We set out to find which strain along [001] under uniaxial stress gives Au3Pd (I4/mmm) a Fermi velocity of 9.750 ×10⁵ m/s, within 0.002 ×10⁵ m/s, by calculating with r2SCAN in GPAW 26.7.0. Only certain settings are open to the calculations here, namely -1.5, -0.75, 0, +0.75 and +1.5 %.

A first calculation at +0.75 % comes out at 9.754 ×10⁵ m/s. The result lies above the target. To learn which way to move, we need a second point, so the next run is at -0.75 %. It comes out at 9.901 ×10⁵ m/s. That moved away from the target, so we turn round and try +1.5 % on the other side, which gives 9.749 ×10⁵ m/s. Close enough to the target of 9.750 ×10⁵ m/s, that result ends the search.